We want to find the biaxial strain in the (001) plane at which the volume per atom of PbCl2 (Pnma) comes to 26.8 Å³, to within 0.1 Å³, and use PBEsol calculations in VASP 6.6.1 for this purpose. We cannot choose the setting freely, because runs are possible only at 0, +1.5, +3 and +4.5 %.

At 0 %, the starting point, the result is 25.5 Å³. As stretching a crystal usually gives it more volume, and the present value is too low, the search moves towards +1.5 %. With this setting we obtain 26.0 Å³. The linear estimate from the last two runs is about +3.9 %. The nearest available setting is +4.5 %, and there the value is 26.8 Å³. This result is close enough to the target of 26.8 Å³, and the search stops after three runs.